At which strain along [001] under uniaxial stress does the transverse strain of MgCr2O4 (Cmcm) come to -0.133 %, within 0.030 %? Calculations with CHGNet 0.3.0, performed in the chgnet package, are used to answer this. Only the following settings can be evaluated: -1, -0.5, +0.5 and +1 %.

The first run, at +1 %, gives -0.259 %. The value so far is too low. Since a crystal that is stretched in one direction usually shrinks across it, the next run uses -0.5 %, which gives 0.145 %.

From a straight line through the previous two points, the target should be reached at roughly +0.53 %. The next run, at +0.5 %, gives -0.123 %. The result is close enough to the target, and the search stops after three runs.